Which of these 11 crystals of space group R3m has a minimum optical phonon frequency of 143 cm⁻¹, within 4 cm⁻¹? The minimum optical phonon frequency is calculated with PBE in VASP 6.6.1, one candidate at a time.

From earlier calculations, the candidates have the following values of volume per atom.

| candidate | volume per atom (Å³) |
|---|---|
| KScPBr | 27.2 |
| SnPbO2 | 19.2 |
| Ga5AsP4 | 21.4 |
| ZrSiC2 | 13.5 |
| BaPbSO | 25.1 |
| LuAlO3 | 11.7 |
| LiBS2 | 15.3 |
| VGaC2 | 12.2 |
| CsScPBr | 30.3 |
| Zn4SeS3 | 21.0 |
| InAlN2 | 13.2 |

For crystals of space group R3m, earlier results point to a simple pattern: the volume per atom and the minimum optical phonon frequency tend to move in opposite directions. A larger volume per atom mostly means a lower minimum optical phonon frequency, and the choice follows from that.

First up is Ga5AsP4, with a result of 53 cm⁻¹. The value falls short, so the search turns to VGaC2, whose volume per atom is smaller at 12.2 Å³. Its result is 154 cm⁻¹. Drawing a straight line through the two latest results, the target should lie near a volume per atom of 13.2 Å³. The closest remaining candidate is InAlN2 (13.2 Å³), which yields 141 cm⁻¹. That is close enough to 143 cm⁻¹, which makes this the crystal the search was after.